## A target longitudinal speed of sound among crystals of space group P-43m

Which of 11 crystals of space group P-43m has a longitudinal speed of sound of 11.410 km/s, within 0.300 km/s? Calculations with GFN1-xTB in tblite, one candidate at a time, can find out.

Earlier calculations already give the mean nearest-neighbour distance of each candidate, as the table shows.

| candidate | mean nearest-neighbour distance (Å) |
|---|---|
| Si3Ge4Sn | 2.48 |
| Al4SbP3 | 2.41 |
| Al4As3P | 2.39 |
| B4SbP3 | 2.02 |
| GeC7 | 1.65 |
| GaB3P4 | 2.10 |
| Ge5C3 | 2.13 |
| B4AsN3 | 1.69 |
| Ga3BAs4 | 2.29 |
| Si3SnC4 | 1.94 |
| Ga3InAs4 | 2.49 |

For crystals of space group P-43m, earlier calculations suggest that the longitudinal speed of sound is mostly lower when the mean nearest-neighbour distance is larger. The choice of candidates follows that trend.

1. A calculation for Si3SnC4 opens the search and yields 8.818 km/s.
2. Below the target, then. Next in line is GeC7, chosen for its smaller mean nearest-neighbour distance of 1.65 Å, and it gives 12.891 km/s.
3. Joining the last two results with a straight line points to a mean nearest-neighbour distance of roughly 1.76 Å. That makes B4AsN3, with 1.69 Å, the next choice. It returns 11.512 km/s.

This crystal fits, and the search ends here.